# A survey of crystals of three elements in search of a wanted band gap

Which of 9 crystals of three elements has a band gap of 3.013 eV, within 0.200 eV? We answer this by calculating candidates one by one with r2SCAN in GPAW.

Earlier calculations give the mean nearest-neighbour distance for every candidate, as listed in the following table.

| candidate | mean nearest-neighbour distance (Å) |
|---|---|
| ZrHfN (Pm) | 2.24 |
| AlGa2N3 (I-4m2) | 1.93 |
| Cd2SeS (P6_3mc) | 2.57 |
| W2S5O (I4/mmm) | 2.17 |
| Ga2InAs3 (Imm2) | 2.48 |
| MgZn2O3 (I4/mmm) | 2.12 |
| MgHCl (P6_3/mmc) | 2.03 |
| Li2GaAu (F-43m) | 2.68 |
| Rb2CO3 (P6_3/mcm) | 1.84 |

Since earlier results for crystals of three elements show that a larger mean nearest-neighbour distance mostly goes with a smaller band gap, this trend serves as a guide in the search.

The first candidate is Li2GaAu, and its band gap comes out as 0.000 eV. The value lies below the target, so the next candidate should have a smaller mean nearest-neighbour distance. We choose W2S5O (2.17 Å) and obtain 0.000 eV. The result is too low. Following the rule of thumb, we pick Rb2CO3, which has a smaller mean nearest-neighbour distance of 1.84 Å, and obtain 4.503 eV. Following a straight line through the previous two results leads to a mean nearest-neighbour distance of about 1.95 Å, so the next candidate is AlGa2N3, at 1.93 Å. It gives 2.910 eV. This is the crystal that was sought, so the search ends here.